The question here is at which pressure the volume per atom of CuAgO (Cmme) comes within 0.100 Å³ of 12.977 Å³. I answered it with PBEsol calculations in VASP. My runs can be set up at 0, 2.5, 5 and 10 GPa and nowhere else.

My first run was at 0 GPa, and the result is 14.640 Å³. The current value is too high. From physics, pressure lowers the volume per atom. The next setting is therefore 2.5 GPa, and there the value is 13.657 Å³.

A straight line through the two latest runs points to about 4.2 GPa. The nearest available setting is 5 GPa, where I obtained 13.038 Å³. The result meets the target of 12.977 Å³ within the tolerance, so the search ends after three runs.